Search over biaxial strain in the (111) plane for a set minimum direct gap in GaAl3As4 (P-43m)

Target: a minimum direct gap of 0.9 eV for GaAl3As4 (P-43m), within 0.1 eV. The setting varied is biaxial strain in the (111) plane, and each run uses PBE in GPAW. Calculations are restricted to 0, +1.5, +3 and +4.5 %, with no values in between.

The search starts at 0 %, which gives 1.2 eV.

Too high at the first, end-of-range setting. That leaves settings on one side only. The next, +1.5 %, gives 0.9 eV. The result is close enough to the target, and no further runs are needed.